For Si3Ge5 (P3m1), the aim is to find the strain along [11-20] under uniaxial stress at which the volume per atom becomes 22.439 Å³, within 0.010 Å³. This was done with PBE, using GPAW. Keep in mind that we can run it at -1, -0.5, 0, +0.5 and +1 %, and at no other setting.

I started at +0.5 %, which gave 22.577 Å³.

Up to now the value is too high. It is known that stretching a crystal usually gives it more volume. Following that, the search moves on to −0.5 %, where the result is 22.433 Å³. That meets the target within the tolerance, so there was no need to go further. In all, the search used two runs.